A crystal with a chosen effective electron mass among crystals of space group R3m

Task: among 11 crystals of space group R3m, find one with an effective electron mass of 0.21 mₑ, within 0.03 mₑ. Method: r2SCAN. Program: VASP. One candidate per run.

Known values of band gap from earlier calculations are given in the table for each candidate.

```
candidate,band gap (eV)
Al2In3P5,1.57
AlIn4Sb5,0.32
ScInN2,1.60
ZnBe2Cd2Te5,1.72
Mg2TeSe,2.37
Al3Ga2Sb4P,0.37
K2BrClO6,4.78
Zn2Hg2SeS3,0.57
Y3AlInN5,1.43
Al2GaIn2As5,0.61
Mg4PbTe4Se,1.65
```

Among crystals of space group R3m, a larger band gap mostly goes with a larger effective electron mass, according to earlier results. We use this to choose the next candidate.

First candidate: K2BrClO6. Its effective electron mass comes out at 0.92 mₑ. This is too high. The next choice is ZnBe2Cd2Te5, whose band gap is smaller, at 1.72 eV. It gives 0.14 mₑ. The last result is too low, so the search moves to a larger band gap. Mg2TeSe (2.37 eV) gives 0.22 mₑ. This is the crystal we were looking for. No further candidate is needed.